To find the pressure at which the lattice parameter c of Sr2ZrNbO6 (P4/mmm) comes to 7.96 Å (within 0.01 Å), I did a series of PBEsol calculations with VASP. For the setting itself, the options are limited to 0, 5, 10 and 15 GPa.

First I tried 10 GPa and got 8.03 Å.

With the current value too high, and given that pressure usually shortens the lattice parameters, the sensible next step was 15 GPa. It produced 7.97 Å.

With that, the target of 7.96 Å is met within the tolerance, and the search is done.